# Finding the biaxial strain in the (001) plane that gives GaInP2 (P-4m2) a target minimum direct gap

The aim is to find the biaxial strain in the (001) plane at which GaInP2 (P-4m2) has a minimum direct gap of 1.201 eV (tolerance 0.010 eV). Calculations were run with MS2 in VASP. The calculations use structures previously relaxed with a different method, PBE. The available settings are limited to -1.5, 0, +1.5 and +3 %.

Run 1 is at +1.5 % and gives 1.133 eV. As the result falls short of the target and one run cannot indicate the way to go, a further calculation is done at +3 %, with a result of 0.965 eV. As the step went in the wrong direction, -1.5 % is tried instead, with a result of 1.261 eV. Drawing a straight line through the last two results puts the target near -0.6 %. At 0 %, the nearest setting available, the value is 1.202 eV. That lies close enough to 1.201 eV, and the search stops after four runs.